## Screening crystals that contain copper for a target elastic constant C44

The goal was to identify which of 11 crystals that contain copper has an elastic constant C44 of 16.99 GPa to within 4.00 GPa. For this purpose, the elastic constant C44 was calculated with PET-OMat-S in UPET 0.3.1, one candidate after another.

Earlier calculations provide the volume per atom for each candidate, and these values are collected in the following table.

| candidate | structure | volume per atom (Å³) |
|---|---|---|
| In4CuAu | I422 | 21.82 |
| Al4CoCu2Ir | P4mm | 12.95 |
| Sr2CuS3 | P-6 | 31.22 |
| Ni4CuAuSn2 | R-3m | 14.08 |
| CuPtIrRu | P4mm | 14.02 |
| CrCuTe2 | P-3m1 | 21.58 |
| TiCuAg2 | P3m1 | 16.20 |
| Fe6CuSn4 | R-3m | 15.82 |
| CuAgBr2 | R3m | 26.78 |
| CuAgN | P6_3/mmc | 13.05 |
| CuI | zinc blende | 27.84 |

Earlier results for crystals that contain copper show that those with a larger volume per atom mostly have a lower elastic constant C44, and this trend guided the choice among the candidates. The first candidate, In4CuAu, gives an elastic constant C44 of 1.18 GPa. As the value lies below the target, the search continued with CrCuTe2, which has a smaller volume per atom of 21.58 Å³ and gives 14.80 GPa. This candidate is accordingly the crystal in question, which brought the search to an end.